Finding the pressure at which SiO2 (P3_121) reaches a target mean nearest-neighbour distance

At which pressure does the mean nearest-neighbour distance of SiO2 (P3_121) come to 1.610 Å, within 0.001 Å? This was determined from LAK calculations in VASP. Within this study, runs can be made at 0, 2, 4 and 8 GPa and at no other setting.

Our initial setting of 4 GPa gives 1.606 Å. At this stage the result was too low. It is known that pressure usually brings the atoms closer together, so 0 GPa was chosen next, giving 1.610 Å. This lies within the tolerance, and the search for 1.610 Å ended after two runs.